## Crystals that contain niobium with a specified formation energy

The task is to find, among 11 crystals that contain niobium, one with a formation energy within 0.06 eV/atom of −0.69 eV/atom. Each candidate requires a separate r2SCAN+rVV10 calculation in VASP 6.6.1. For each candidate, the mean nearest-neighbour distance is available from earlier calculations. The values are these:

| candidate | structure | mean nearest-neighbour distance (Å) |
|---|---|---|
| TiNb2Si2 | P4/mbm | 2.51 |
| TiNbAl2 | Heusler | 2.76 |
| NbAl3 | I4/mmm | 2.71 |
| NbMoS4 | P-6m2 | 2.44 |
| Nb2Te2SeS | P3m1 | 2.66 |
| NbMoSe4 | Cm | 2.55 |
| Hf3NbO8 | Pm-3m | 2.17 |
| Hf2TaNbN4 | Pmm2 | 2.22 |
| NbTeSe | P6_3mc | 2.67 |
| NbW2MoSe8 | P-6m2 | 2.55 |
| Nb3Au | Cmmm | 2.80 |

Earlier results for crystals that contain niobium show that those with a larger mean nearest-neighbour distance mostly have a higher formation energy. This guides the choice of the next candidate. Calculation begins with Nb2Te2SeS, which gives −0.79 eV/atom. Since the value lies below the target, NbTeSe is chosen for its larger mean nearest-neighbour distance of 2.67 Å. It yields −0.75 eV/atom. This is the crystal sought. The search is complete after two runs.